### Which of the crystals of the CsCl type has the wanted linear thermal expansion coefficient at 300 K

Among 11 crystals of the CsCl type, I searched for one with a linear thermal expansion coefficient at 300 K of 16.3 ×10⁻⁶/K, to within 0.4 ×10⁻⁶/K, calculating candidates one by one with PET-OMAD-S in UPET 0.3.1.

The Debye temperature of each candidate is known from earlier calculations:

```
candidate	elastic Debye temperature (K)
BeRh	521.5
BePd	414.9
LuRu	258.8
YHg	189.5
SrHg	161.6
HfOs	315.6
LuPd	211.3
LuAu	185.5
VMo	337.6
RuSi	520.1
ZnRh	390.4
```

Among crystals of the CsCl type, a higher Debye temperature has mostly gone with a smaller linear thermal expansion coefficient at 300 K in earlier results, so I let that guide which candidate to try.

For HfOs, the first candidate, I get 6.4 ×10⁻⁶/K.

To bring the value up I go to a lower Debye temperature: SrHg at 161.6 K gives 25.3 ×10⁻⁶/K.

Drawing a straight line through the two most recent results, the target corresponds to a Debye temperature of roughly 234.9 K. Of the candidates left, LuPd (211.3 K) is nearest, and its result is 15.7 ×10⁻⁶/K.

The last two results define a straight line that reaches the target at a Debye temperature of about 208.2 K. Of the candidates not yet calculated, YHg (189.5 K) is closest, and its result is 16.2 ×10⁻⁶/K.

That matches the target of 16.3 ×10⁻⁶/K, so the search ends here after four runs.